This report covers a search among 14 crystals that contain sulfur for a minimum direct gap of 0.28 eV within 0.05 eV. Each candidate is calculated separately with PBE+D3 in VASP. The crystal structures were relaxed with PBE+D3(BJ) beforehand.

Values of mean atomic mass, available for all candidates, are given in the following table.

\begin{tabular}{lrr}
\hline
candidate & structure & mean atomic mass (u) \\
\hline
GeSnSe2S2 & Pm & 68.9 \\
SnSeS & P3m1 & 76.6 \\
InSb3S6 & R3m & 67.2 \\
GaInS2 & P-6m2 & 62.2 \\
Ga6Se5S & Cm & 70.4 \\
Ga4Te2SeS & P3m1 & 80.6 \\
Ga8Se7S & Cm & 71.4 \\
Li3AlGa2S6 & C2 & 31.6 \\
GaInS2 & R3m & 62.2 \\
GaInS2 & P6\_3mc & 62.2 \\
CuBiSCl2 & Cmcm & 75.1 \\
In3Se2S & Cm & 89.1 \\
In8TeSe6S & R3m & 97.0 \\
Al2SeS & P6\_3mc & 41.2 \\
\hline
\end{tabular}

The choice of candidates follows a trend seen earlier for crystals that contain sulfur. Where the mean atomic mass is higher, the minimum direct gap is mostly smaller.

1. Run 1: Al2SeS, 2.35 eV.
2. The result is too high. In8TeSe6S, with a higher mean atomic mass (97.0 u), follows and gives 0.33 eV.

The search ends here with this crystal. Total: two runs.